**A beginner's guide to choosing among crystals that contain arsenic by mean nearest-neighbour distance**

Using PBE in GPAW 26.7.0, we calculate the mean nearest-neighbour distance of one candidate at a time, looking among 11 crystals that contain arsenic for one that gives 2.4315 Å within 0.0200 Å.

Each candidate's mean atomic mass is known in advance and appears in the table.

\begin{tabular}{lrr}
\hline
candidate & structure & mean atomic mass (u) \\
\hline
Nb3V3As2 & R32 & 72.67 \\
AlGa4As5 & Cm & 68.05 \\
Fe4AsP & P4mm & 54.88 \\
Al4As3P & Pc & 45.46 \\
Al7Sb3AsP3 & P1 & 51.57 \\
In5AsP4 & I-4 & 77.29 \\
AlGa5As4P2 & R3 & 61.44 \\
Mg2MoAs2F & P-6m2 & 52.23 \\
K4Na4Si3GeAs8 & C2 & 50.23 \\
AlBAs2 & C2/m & 46.91 \\
SrIn2As2 & P6\_3/mmc & 93.42 \\
\hline
\end{tabular}

Earlier results tell us something helpful about crystals that contain arsenic: those with a higher mean atomic mass mostly have a larger mean nearest-neighbour distance. We let this guide the search.

The first candidate is SrIn2As2, and its mean nearest-neighbour distance comes out as 2.8327 Å. The result is above the target. Following the rule of thumb, we move to a lower mean atomic mass and choose AlGa5As4P2 (61.44 u), which gives 2.4402 Å. This crystal matches the target closely enough, and the search is complete.